Our goal is a crystal with an electron affinity of 2.001 eV, allowing 0.100 eV either way. There are 11 films with (10-10) faces to choose from, and each calculation, done with PBEsol in Quantum ESPRESSO, covers one of them.

Here is the band gap of each candidate, taken from earlier calculations.

```json
[
  {"candidate": "GaAs(10-10)", "crystal structure": "–", "film": "10 Å, As at the surface", "band gap (eV)": 0.98},
  {"candidate": "Li2ZrF6(10-10)", "crystal structure": "P-31m", "film": "17.2 Å", "band gap (eV)": 6.79},
  {"candidate": "GeC(10-10)", "crystal structure": "wurtzite", "film": "14.0 Å, H-capped", "band gap (eV)": 2.43},
  {"candidate": "ScInN2(10-10)", "crystal structure": "R-3m", "film": "3.7 Å", "band gap (eV)": 0.44},
  {"candidate": "ScAlN2(10-10)", "crystal structure": "R-3m", "film": "5.3 Å", "band gap (eV)": 0.44},
  {"candidate": "AlN(10-10)", "crystal structure": "wurtzite", "film": "13.5 Å", "band gap (eV)": 2.72},
  {"candidate": "Pb6SeS5(10-10)", "crystal structure": "P-3m1", "film": "3.6 Å", "band gap (eV)": 0.83},
  {"candidate": "BaCl2(10-10)", "crystal structure": "P-62m", "film": "20.8 Å", "band gap (eV)": 4.49},
  {"candidate": "Zn2SeS(10-10)", "crystal structure": "P6_3mc", "film": "10.1 Å", "band gap (eV)": 1.59},
  {"candidate": "InN(10-10)", "crystal structure": "wurtzite", "film": "6.1 Å", "band gap (eV)": 0.60},
  {"candidate": "BP(10-10)", "crystal structure": "wurtzite", "film": "5.5 Å", "band gap (eV)": 0.86}
]
```

For films with (10-10) faces, earlier results show the band gap and the electron affinity mostly moving in opposite directions, so a larger band gap suggests a smaller electron affinity. That guides our choice. We start with BP(10-10), which gives 4.584 eV. Since the result exceeds the target, the next candidate has a larger band gap. This is Li2ZrF6(10-10) (6.79 eV), which gives 2.033 eV. So this crystal is the one we were looking for.